Candidates: 16 crystals of three elements. Target minimum direct gap 3.685 eV ± 0.200 eV. One calculation per candidate, WC, GPAW 26.7.0. Structures relaxed beforehand with r2SCAN. Mean atomic mass is available for every candidate:

```
candidate,mean atomic mass (u)
Al2InSb3 (I-4m2),89.0
Al6As5P (Cm),47.3
AlPO4 (C222_1),20.3
K2SnF6 (Fm-3m),34.5
LuVO4 (I4_1/amd),48.3
YAsO4 (I4_1/a),38.0
Zn2HgS3 (P3m1),71.3
LiGaO2 (I4_1/amd),27.2
ZnHgS2 (Cm),82.5
ZrHfO4 (R-3m),55.6
CsAu3Te2 (P-3m1),163.2
RbNaH2 (P4/mmm),27.6
GaAlN2 (Pca2_1),31.2
CdZnS2 (P3m1),60.5
NaCoO2 (R-3m),28.5
Pb3TeSe2 (P2/m),151.2
```

Guide for the search: in earlier results for crystals of three elements, minimum direct gap mostly falls as mean atomic mass rises, a higher mean atomic mass going with a smaller minimum direct gap.

Start with ZnHgS2: 0.428 eV. Below target, so lower mean atomic mass next: LiGaO2, mean atomic mass 27.2 u, gives 3.700 eV. That meets the target of 3.685 eV, so this crystal is the one looked for. Stopped after two runs.